At which share of Th replaced by Hf does ThPd3 (P6_3/mmc) attain a density of 13.03 g/cm³, within 0.03 g/cm³? PBEsol calculations in the unnamed code address this. Within this study, simulations are restricted to 0, 25, 50, 75 and 100 %.

The first run, at 75 %, gives 13.18 g/cm³. The value exceeds the target. Since a single run gives no direction, we try 25 % next, obtaining 12.90 g/cm³. The linear estimate from the last two runs is about 48 %. At 50 %, nearest to it, the result is 13.01 g/cm³. This value is within the tolerance, and the search stops here after three runs.